We search 11 crystals of space group P-4m2 for a crystal with an elastic constant C11 of 124.4 GPa, accepting deviations up to 3.0 GPa. Each candidate is calculated separately with PBEsol in GPAW.

Values of the volume per atom from earlier calculations are available for all candidates and are listed below.

| candidate | volume per atom (Å³) |
|---|---|
| CuInS2 | 20.8 |
| In2PN | 19.9 |
| NaLiHgTe2 | 30.1 |
| ScInN2 | 14.8 |
| In3AgP2Te2 | 28.8 |
| Hg2SeS | 27.3 |
| Co2IN | 15.4 |
| HgCdSe2 | 28.5 |
| In3AuP2Te2 | 28.8 |
| In3CuP2Te2 | 27.3 |
| GaInSb2 | 31.3 |

In earlier results for crystals of space group P-4m2, those with a larger volume per atom have mostly shown a lower elastic constant C11, and the selection of candidates relies on this. The first candidate is GaInSb2, for which the elastic constant C11 comes out as 81.3 GPa. To raise the value toward the target, a crystal with a smaller volume per atom is chosen next: Hg2SeS, at 27.3 Å³, which gives 81.0 GPa. The result for Hg2SeS moved away from the target, contrary to the rule of thumb, so the volume per atom is evidently not the only factor. The search continues nonetheless. Since the result lies below the target, we turn to a crystal with a smaller volume per atom, namely CuInS2 at 20.8 Å³. It gives 124.1 GPa. With this value inside the tolerance, the crystal sought has been found, and the search ends after three runs.